**Finding the strain along [001] under uniaxial stress that sets the density of states near the Fermi level of TiVO4 (Cmmm)**

Calculations with optB88-vdW in SIESTA are used to locate the strain along [001] under uniaxial stress at which the density of states near the Fermi level of TiVO4 (Cmmm) equals 0.557 states/eV per atom to within 0.007 states/eV per atom. The structures had been relaxed with PBE before these calculations. Runs are available only at 0, +1.5, +3 and +4.5 %.

A first calculation at 0 % yields 0.489 states/eV per atom. The starting run, at the edge of the range, returned a value below the target. This leaves settings on a single side. The run with +3 % follows and yields 0.625 states/eV per atom. A linear estimate from the last two runs puts the target near +1.5 %. The closest setting available is +1.5 %, and it yields 0.561 states/eV per atom. This is within the tolerance, and the search ends.

The runs described above are summarized below in chronological order.

```json
[
  {"strain (%)": 0, "DOS within 0.2 eV of the Fermi level (states/eV per atom)": 0.489},
  {"strain (%)": 3, "DOS within 0.2 eV of the Fermi level (states/eV per atom)": 0.625},
  {"strain (%)": 1.5, "DOS within 0.2 eV of the Fermi level (states/eV per atom)": 0.561}
]
```